We look for the strain along [001] under uniaxial stress that brings the mean nearest-neighbour distance of Co2Ni2Si3Ge (Pm) to 2.273 Å (tolerance 0.001 Å), calculating with PBEsol in VASP. The calculations can be run at -2, -1, 0, +1 and +2 % and at no other settings.

Starting at 0 %, the result is 2.270 Å. Stretching a crystal usually moves its atoms apart. With the value so far too low, the search continues at +2 %, which yields 2.276 Å.

From a linear estimate the target lies at about +1.0 %. Running at the nearest setting, +1 %, yields 2.273 Å. The result lies within the tolerance, and the search ends after three runs.